Among 15 films that contain molybdenum, we look for one with a surface energy of 2.69 J/m², to within 0.10 J/m². Each candidate is calculated in turn, with PET-MAD-S 1.6 in UPET 0.3.1.

From earlier calculations we already know the mean nearest-neighbour distance of each candidate:

| candidate | crystal structure | film | mean nearest-neighbour distance (Å) |
|---|---|---|---|
| W2MoN3(010) | Cm | 8.6 Å | 2.11 |
| TiMoN2(11-20) | P-6m2 | 7.2 Å | 2.04 |
| WMoSi3Ge(110) | P4mm | 9.1 Å | 2.54 |
| TaMoN(101) | P4/nmm | 8.6 Å | 2.12 |
| CaMoO4(001) | I4_1/a | 11.3 Å | 1.87 |
| Nb3Mo4(110) | C2/m | 8.7 Å | 2.61 |
| Ru3Mo(0001) | P6_3/mmc | 8.6 Å | 2.55 |
| Ta3WMo2(101) | P4/mmm | 9.1 Å | 2.69 |
| WMoSi2Ge2(100) | C2/m | 12.1 Å | 2.58 |
| IrMoO5(010) | Amm2 | 5.9 Å | 1.87 |
| IrMo(110) | Pmma | 10.6 Å | 2.63 |
| MoB(110) | I4_1/amd | 6.5 Å | 2.01 |
| Ti2MoSi6(001) | C222 | 19.4 Å | 2.54 |
| NaMoO3F(010) | P2_1/m | 7.4 Å | 1.90 |
| TaMoN2(10-10) | P-3m1 | 7.5 Å | 2.11 |

For films that contain molybdenum, earlier results suggest a simple rule: a larger mean nearest-neighbour distance mostly means a higher surface energy. We follow it here.

First up is NaMoO3F(010), with a surface energy of 0.39 J/m².

Since the result is below the target, we pick Ta3WMo2(101), with a larger mean nearest-neighbour distance of 2.69 Å. Result: 3.32 J/m².

Too high, so we move to a smaller mean nearest-neighbour distance and try WMoSi3Ge(110) (2.54 Å), which gives 2.01 J/m².

Drawing a straight line through the two latest results, we expect the target near a mean nearest-neighbour distance of 2.62 Å. We take IrMo(110) (2.63 Å) and get 3.27 J/m².

The last two results, joined by a straight line, suggest a mean nearest-neighbour distance of about 2.59 Å. Nearest among the rest is WMoSi2Ge2(100) with 2.58 Å, and it comes out at 1.64 J/m².

Going by a straight line through the last two points, a mean nearest-neighbour distance of about 2.61 Å should hit the target. The nearest candidate left is Nb3Mo4(110) (2.61 Å), giving 2.77 J/m².

That is within the tolerance, so the search is over.